**Identification of a crystal with a specified Young's modulus among crystals of space group P6_3/mcm**

The aim is to identify, among 10 crystals of space group P6_3/mcm, one with a Young's modulus of 56.3 GPa within 5.0 GPa. The candidates are calculated one after the other with PET-OMAD-S in UPET 0.3.1. The formation energy of each candidate is known from earlier calculations and is listed in the table below.

```
candidate	formation energy (eV/atom)
Ta5C6	-0.2192
Hf3Ti2Si3	-0.8737
Zr3Nb2Al3	-0.3488
Ta5P6	-0.6272
Y5Bi3	-0.8129
Ti2Nb3Si3	-0.7621
Ca5Bi3	-0.9039
Hf3Nb2Al3	-0.3197
Sr6GaAs5	-1.0426
Sr6GaP5	-1.0265
```

Earlier results for crystals of space group P6_3/mcm show that those with a higher formation energy mostly have a higher Young's modulus. This is used to guide the choice of candidates.

The first candidate is Hf3Ti2Si3, for which a Young's modulus of 192.0 GPa is obtained. A crystal with a lower formation energy is needed because the last value is too high. The choice falls on Sr6GaAs5 (formation energy -1.0426 eV/atom), which gives 47.8 GPa. A straight line through the last two points meets the target at a formation energy of about -1.0326 eV/atom. The candidate nearest to this among those left is Sr6GaP5 (-1.0265 eV/atom), which gives 56.4 GPa. The search is concluded with Sr6GaP5, whose value of 56.4 GPa satisfies the target of 56.3 GPa.